To identify which of 8 crystals that contain beryllium has a band gap of 0.9 eV, within 0.1 eV, candidates are calculated singly with PW91 in FLEUR MaX-R8.1. The crystal structures had been relaxed beforehand with r2SCAN.

For every candidate, the mean atomic mass is known in advance, as listed here.

```
candidate	mean atomic mass (u)
BeS (P4_2/mnm)	21
Lu2BeP2S (P-6m2)	75
TaBe2 (cubic Laves)	66
BePb2SeS2 (P3m1)	94
BeO (P4_2/mnm)	13
BeCd2SeS2 (P3m1)	63
BeSe (P4_2/mnm)	44
Sc2BeP2S (P-6m2)	32
```

As a guide, earlier data on crystals that contain beryllium show that the band gap is mostly smaller for those whose mean atomic mass is higher.

1. Candidate 1 is TaBe2, and the result is 0.0 eV.
2. With the result too low, the search turns to a lower mean atomic mass. BeCd2SeS2, with 63 u, gives 0.9 eV.

This crystal therefore meets the criterion, and the search stops after two runs.